Below, the biaxial strain in the (001) plane is varied for Hf2Ge (I4/mcm) until its volume per atom lies within 0.050 Å³ of 19.148 Å³. The calculations were done in MACE 0.3.16 with MACE-MPA-0. Calculations are available only at the following settings: -2, -1, 0, +1 and +2 %.

The search begins with a run at 0 %. The result is 19.361 Å³. At this point the result is too high. It is known that stretching a crystal usually gives it more volume. The search therefore continues with -1 %, and the value becomes 19.121 Å³.

Since this is within the tolerance, the search is complete. An interpolation between the runs suggests that exactly 19.148 Å³ corresponds to about -0.89 %.